Candidates: 9 crystals of two elements. Target: a minimum direct gap of 1.614 eV, within 0.090 eV. Method HSE03, code VASP 6.6.1, one candidate per run. All calculations start from structures previously relaxed with PBEsol. The table below lists the mean atomic mass already known for each candidate.

| candidate | structure | mean atomic mass (u) |
|---|---|---|
| ScN | P6_3/mmc | 29.5 |
| Sn3N4 | P6_3/m | 58.9 |
| CdS | zinc blende | 72.2 |
| Na2S | P6_3/mmc | 26.0 |
| OsSe2 | Pnnm | 116.1 |
| YN | rock salt | 51.5 |
| FeF2 | rutile | 31.3 |
| Mg2Ge | antifluorite | 40.4 |
| CuBr | rock salt | 71.7 |

Among crystals of two elements, a higher mean atomic mass mostly goes with a smaller minimum direct gap, according to earlier results. The search uses this.

Run 1 is Sn3N4. Its minimum direct gap is 1.189 eV. Too low. The next choice is Mg2Ge, whose mean atomic mass is lower at 40.4 u. It yields 1.626 eV. It matches the target of 1.614 eV. Search complete after two runs.